Finding a crystal with a given maximum zone-centre phonon frequency without LO shift among crystals that contain iron

Which of 12 crystals that contain iron has a maximum zone-centre phonon frequency without LO shift of 277.34 cm⁻¹, to within 2.00 cm⁻¹? Calculations with EAM in LAMMPS, one candidate at a time, answer this. We already have the mean atomic mass for all the candidates. It is given in the table below.

| candidate | structure | mean atomic mass (u) |
|---|---|---|
| Fe3Ni4Pd2Pt3 | Pmm2 | 100.0 |
| Fe2Co3Pd3 | P-4m2 | 76.0 |
| FeCo6Pt | P4/mmm | 75.6 |
| FeCoPd2 | P4/mmm | 81.9 |
| Fe2Co2Ni | I4mm | 57.6 |
| Fe2Co5Pt3 | P3m1 | 99.2 |
| Fe4Ni3 | C2/m | 57.1 |
| FeCo2Pt | P2/m | 92.2 |
| Fe2PdPt | P4/mmm | 103.3 |
| FeNi4Pd2Pt | P4mm | 87.3 |
| Fe7PdPt8 | Cmmm | 128.6 |
| Fe9CoPd2 | P4/mmm | 64.5 |

Previous results for crystals that contain iron point to a trend: a higher mean atomic mass mostly comes with a lower maximum zone-centre phonon frequency without LO shift. The search follows this trend.

1. We start with Fe7PdPt8, which gives 239.55 cm⁻¹.
2. Since the value is too low, a crystal with a lower mean atomic mass comes next. That is Fe2PdPt, at 103.3 u, and it yields 247.50 cm⁻¹.
3. Too low, then, so we look for a lower mean atomic mass and pick FeNi4Pd2Pt (87.3 u). The result is 282.63 cm⁻¹.
4. From a straight line through the last two results, the mean atomic mass we want is about 89.7 u. The nearest remaining candidate is FeCo2Pt (92.2 u), giving 278.56 cm⁻¹.

This is the crystal we were looking for, so the search ends here.